Setting the density of InAlN2 (R-3m) by adjusting the biaxial strain in the (0001) plane

At what biaxial strain in the (0001) plane does InAlN2 (R-3m) reach a density of 6.71 g/cm³, to within 0.01 g/cm³? Calculations with WC in Quantum ESPRESSO answer this. The set of possible runs is fixed: -0.5, 0, +0.5 and +1 %.

A first calculation at +0.5 % yields 6.69 g/cm³. The value so far is too low. Since stretching a crystal usually lowers its density, the next run moves to -0.5 %, which gives 6.80 g/cm³. With the target bracketed by the runs at -0.5 % and +0.5 %, a run at 0 % in between follows. It gives 6.74 g/cm³. The search ends without a match. 0 % and +0.5 % are adjacent settings whose results bracket 6.71 g/cm³, yet both fall outside the tolerance. +0.5 % comes closest, giving 6.69 g/cm³. Interpolating linearly between them puts the target at roughly +0.30 %.